From 13 crystals that contain tantalum, a crystal is to be identified whose Young's modulus is 49.7 GPa, within 8.0 GPa. The Young's modulus is obtained one candidate at a time from SevenNet-0 calculations in SevenNet 0.13.0.

Earlier calculations provide the volume per atom for every candidate, as shown below.

| candidate | structure | volume per atom (Å³) |
|---|---|---|
| HfTa2Nb4N7 | C2/m | 11.115 |
| TaNbCN | P-6m2 | 11.424 |
| Ta2NbC3 | Amm2 | 11.713 |
| ZrTaCl6 | Fm-3m | 30.265 |
| TaNb5C3N3 | P31m | 11.229 |
| TaCoW2 | F-43m | 15.302 |
| TaCo2Ir | P4/mmm | 13.135 |
| Sc2TaNbO8 | C2 | 11.437 |
| TaNbAsP | Imm2 | 16.997 |
| ZrTaSi4 | Pmma | 15.944 |
| TaNbN2 | P3m1 | 13.333 |
| Ta3WMo2 | P4/mmm | 17.004 |
| ZrTaAlC3 | C2/m | 11.526 |

Among crystals that contain tantalum, the Young's modulus has in earlier results mostly fallen as the volume per atom rises, and the search is guided accordingly.

1. Starting with ZrTaSi4, the calculated Young's modulus is 140.2 GPa.
2. The result lies above the target. The next choice is therefore TaNbAsP, whose volume per atom of 16.997 Å³ is larger. Its result is 162.1 GPa.
3. The result for TaNbAsP moved away from the target, contrary to the rule of thumb. The volume per atom is therefore not all that determines the result. The search continues. To lower the result, the search moves to a larger volume per atom: Ta3WMo2, with 17.004 Å³, gives 118.8 GPa.
4. Since the value is too high, a candidate with a larger volume per atom is chosen, namely ZrTaCl6 (30.265 Å³). The calculation gives 49.6 GPa.

This lies within the tolerance, and the crystal is accordingly the one sought.